At which biaxial strain in the (001) plane does the mean nearest-neighbour distance of MgCdSeS (Pmm2) reach 2.500 Å, within 0.001 Å? Calculations with PBEsol in the unnamed code are used to find out. Results can be obtained at -3, -2, -1 and 0 %, but not at intermediate settings.

The first run, at 0 %, gives 2.505 Å. The current result is too high, and stretching a crystal usually moves its atoms apart. This points to −2 % as the next setting. The run there gives 2.495 Å. A straight line through the last two runs reaches the target at about −1.0 %. The nearest available setting is −1 %, which gives 2.500 Å. The search ends here, after three runs. The result is within the tolerance.

The runs described above are listed below in the order in which they were made.

| strain (%) | mean nearest-neighbour distance (Å) |
|---|---|
| 0 | 2.505 |
| −2 | 2.495 |
| −1 | 2.500 |